Adjusting the pressure to obtain a target lattice parameter a for SiO2 (P3_121)

The question addressed here was at which pressure the lattice parameter a of SiO2 (P3_121) would equal 4.786 Å to within 0.020 Å. It was answered with MACE-MPA-0 calculations in MACE. The grid of settings comprised 0, 3, 6 and 9 GPa only.

The search began at 0 GPa, where the value was 5.018 Å. The value obtained so far was too high. Since pressure usually shortens the lattice parameters, the next run used 3 GPa, which gave 4.882 Å. According to a linear estimate based on the last two runs, the target lay at about 5.1 GPa. The next run was therefore made at 6 GPa, giving 4.782 Å. This was within the tolerance, and the search ended.